The search concerns 11 crystals of two elements. The aim is to find one with a maximum instantaneous d-shell moment of 1.81 μB ± 0.02 μB, calculating the candidates one at a time with PBEsol+DMFT in w2dynamics. Prior to the calculations, each structure was relaxed using r2SCAN+D3(BJ). DMFT describes the paramagnet at 600 K.

Values of the maximum lasting d-shell moment from earlier calculations are given below for all candidates.

```
candidate  structure  max. lasting moment of a d shell (μB)
TiS5            Cmcm                                   0.00
VS2         P6_3/mmc                                   0.48
NbS2            Cmcm                                   0.26
NbO2              Cm                                   0.20
TiS3          P2_1/m                                   0.02
MoTe2         P2_1/m                                   0.09
NbO2             R3m                                   0.31
VTe2        P6_3/mmc                                   0.80
TiSe2           R-3m                                   0.06
NbS2        P6_3/mmc                                   0.24
VSe2        P6_3/mmc                                   0.59
```

The choice is guided by earlier results for crystals of two elements. In these, a larger maximum lasting d-shell moment mostly accompanies a larger maximum instantaneous d-shell moment. Starting with NbO2 (R3m), the result is 1.49 μB. Since the value is too low, the search moves to a larger maximum lasting d-shell moment. VTe2, with 0.80 μB, gives 2.01 μB. A linear estimate places the target at a maximum lasting d-shell moment of about 0.61 μB. Among those not yet calculated, VSe2 comes closest with 0.59 μB. It yields 1.87 μB. By a linear estimate from the last two results, the target corresponds to a maximum lasting d-shell moment near 0.50 μB. VS2, with 0.48 μB, is the closest remaining candidate and gives 1.81 μB. This is the crystal sought. The search ends after four runs.